## Search of crystals that contain sulfur for a wanted effective hole mass

Calculations with PBEsol in VASP were used to find, among 10 crystals that contain sulfur, one whose effective hole mass is 0.576 mₑ, within 0.040 mₑ. One candidate was calculated at a time. All structures used here had first been relaxed with PBE. Earlier calculations have already provided the band gap of every candidate. These values are listed here:

| candidate | structure | band gap (eV) |
|---|---|---|
| Mg2SO4 | P2/c | 1.026 |
| LiAgS | I4/mmm | 1.868 |
| Na4SiGeS6 | Cm | 2.275 |
| Na4SiGeS4O2 | Cm | 2.468 |
| CdPbSeS | R3m | 0.600 |
| MgZn3CdS5 | R3m | 1.453 |
| TlAu3S2 | C2/m | 0.706 |
| Ba2SnS4 | Ama2 | 2.347 |
| BaTiH2S2 | Pmm2 | 0.602 |
| Na3AsS4 | P-42_1c | 1.431 |

In the search, use was made of earlier results for crystals that contain sulfur, which show that a larger effective hole mass is mostly found together with a larger band gap. The first calculation was done for Ba2SnS4 and gave an effective hole mass of 0.722 mₑ. The result exceeded the target, and Na4SiGeS6, whose band gap was 2.275 eV, was chosen for its smaller band gap. It gave 1.550 mₑ. The rule of thumb did not hold for Na4SiGeS6: its result lies further from the target. So more than the band gap counts, and further candidates were calculated. To bring the result down, Mg2SO4 was taken next, as its band gap of 1.026 eV is smaller. It gave 0.557 mₑ. After three runs, Mg2SO4 was found to meet the target, with 0.557 mₑ.